Calculations in the unnamed plane-wave code with rVV10 give the density of one candidate at a time. The search covers 10 crystals that contain tellurium. The target is 7.152 g/cm³, within 0.070 g/cm³.

Each candidate comes with a known mean atomic mass:

| candidate | mean atomic mass (u) |
|---|---|
| SnPbTeC (R3m) | 116.38 |
| PtSn3Te8 (P-3m1) | 131.00 |
| GaGe2SbTe2Se3 (P3m1) | 92.10 |
| HgSnTeSe (R3m) | 131.47 |
| PtGe4Te4S (Cm) | 102.81 |
| NbMoTe4 (Cm) | 116.54 |
| WMoTe4 (Pm) | 131.70 |
| WMo3Te4S4 (P3m1) | 92.53 |
| Cd4TeSeS2 (P4mm) | 90.04 |
| Si4Sn4Te9S3 (P1) | 91.59 |

A rule from earlier results applies to crystals that contain tellurium. Those with a higher mean atomic mass mostly have a higher density. So the mean atomic mass guides the choice.

For GaGe2SbTe2Se3, the first candidate, the calculation gives 5.691 g/cm³. This falls short. A higher mean atomic mass should help, so NbMoTe4 is tried. Its mean atomic mass is 116.54 u, its result 7.153 g/cm³. That is close enough to 7.152 g/cm³. The search ends after two runs.